We require the biaxial strain in the (001) plane that brings the static permittivity of MgZnW2O8 (P2) to 19.1 (tolerance 0.1). Runs were made with VASP 6.6.1 at the PBE level. For this study, calculations are possible at 0, +1, +2 and +3 % and at no other setting.

A first calculation at 0 % yields 17.1. Because the first setting was at the edge of the range and its value was too low, the remaining settings all lie in one direction. +1 % follows and returns 17.6. That was in the right direction but short of the target. Going further, to +2 %, gives 18.3. The last two runs, joined by a straight line, point to about +3.1 %. The run at +3 %, the nearest available, gives 19.1. The result is within tolerance of the target of 19.1, and the search closes here.

All calculations referred to above are set out below in the order performed.

| strain (%) | static relative permittivity |
|---|---|
| 0 | 17.1 |
| 1 | 17.6 |
| 2 | 18.3 |
| 3 | 19.1 |